The question is this. At which pressure does the density of Cs2TeCl6 (Fm-3m) reach 4.00 g/cm³, within 0.03 g/cm³? We answer it with calculations using PBEsol in VASP. The available settings are limited to 0, 1, 2 and 3 GPa. Other settings cannot be computed.

The first run, at 3 GPa, gives 4.14 g/cm³. Here the result is too high. Since pressure raises the density, we can tell where to look rather than guess. The next run uses 2 GPa, and it yields 3.99 g/cm³. That is close enough to 4.00 g/cm³, and we can stop here. An interpolation between the runs puts the exact value of 4.00 g/cm³ at about 2.07 GPa.